Mean nearest-neighbour distance as a selection criterion for crystals of space group R-3m

This entry seeks a crystal with a mean nearest-neighbour distance of 2.66 Å, within 0.04 Å, among 12 crystals of space group R-3m. Each candidate is calculated in turn with rev-vdW-DF2, using CP2K.

The mean atomic mass of each candidate is already known and is listed below.

| candidate | mean atomic mass (u) |
|---|---|
| GaIn3N4 | 59 |
| CsSr4 | 97 |
| Ga2Te2Se | 95 |
| K4HgP2 | 60 |
| Rb4HgP2 | 86 |
| LaTaP2I2 | 106 |
| Na4HgP2 | 51 |
| Bi8Te9 | 166 |
| Cs4HgP2 | 113 |
| NaAg4Sb2 | 100 |
| B2PN | 17 |
| Ti2V2WC5 | 44 |

Earlier results for crystals of space group R-3m show that those with a higher mean atomic mass mostly have a larger mean nearest-neighbour distance. This guides the choice of candidate. The first calculation, for K4HgP2, yields 2.92 Å. With the result above the target, Ti2V2WC5 follows, having a mean atomic mass of 44 u, which is lower. Its result is 2.12 Å. The value lies below the target, so GaIn3N4, whose mean atomic mass of 59 u is higher, is calculated next, giving 2.29 Å. Outcome: no match found. The results gathered, taken together with the rule that steered the search, place the mean atomic mass of the wanted crystal between 59 u and 60 u. No remaining candidate has a mean atomic mass in that interval. Closest result: K4HgP2, with 2.92 Å.